Target: an electron affinity of 3.381 eV for GeSe (Pnma), within 0.020 eV, reached by adjusting the number of layers. Method: PBE+rVV10L, in VASP 6.6.1. Lattice and atomic positions were taken from an earlier relaxation carried out with rev-vdW-DF2. We can perform runs at 1, 2, 3 and 4 layers, but at no other settings.

The first run, at 2 layers, gives 3.579 eV. A second run at 4 layers is needed, as the value is too high and one point alone cannot show which way to go. It yields 3.720 eV. The value moved away from the target. We therefore go to the other side, to 1 layer, and obtain 3.385 eV. With this the target of 3.381 eV is met within the tolerance, and the search is complete.